Finding the strain along [100] under uniaxial stress that gives In2SeS (Pm) a target mean nearest-neighbour distance

We want to find the strain along [100] under uniaxial stress at which In2SeS (Pm) has a mean nearest-neighbour distance of 2.563 Å, to within 0.001 Å, using MACE-MPA-0+D3(BJ) in MACE. The settings open to us are -3, -2, -1 and 0 %, and no runs are possible in between.

The search begins at 0 %, where the value is 2.567 Å. Our current value is too high. Physics points the way here: stretching a crystal usually moves its atoms apart. Following that, we moved to −2 % and obtained 2.559 Å.

The linear estimate from the last two runs is about −1.0 %. The closest setting we can use is −1 %, which yields 2.563 Å. The result is within the tolerance, which completes the search after three runs.

For reference, all of these runs are collected here in the order in which they were made.

```
strain (%)  mean nearest-neighbour distance (Å)
0                                         2.567
−2                                        2.559
−1                                        2.563
```